Among 12 crystals of space group Cm, one was sought whose minimum direct gap came to 1.77 eV, to within 0.10 eV. The candidates were calculated one by one with PW91, using GPAW. Before these calculations, the structures had been relaxed with a different method, PBEsol. The values of the mean atomic mass, known in advance for each candidate, are collected below.

```
candidate   mean atomic mass (u)
YSc2Al3N6                   28.7
YSc2In3N6                   50.6
GaInAsP                     72.6
MgSiO3                      20.1
Al3InO6                     29.2
HfSnO4                      60.2
Zn2CdO3                     48.5
ZnCd3HgSe5                  99.8
In2SiGeO7                   40.2
YSc2Ga3N6                   39.3
Al3InSn2O8                  40.1
Cd3HgTe4                   131.0
```

In choosing among the candidates, use was made of earlier results for crystals of space group Cm: those with a higher mean atomic mass had mostly shown a smaller minimum direct gap.

1. For Zn2CdO3, the first candidate, the minimum direct gap was 0.23 eV.
2. Since the result was too low, the search moved to MgSiO3, a crystal with a lower mean atomic mass of 20.1 u. Its value was 1.73 eV.

With this, the crystal in question had been found, and the search concluded.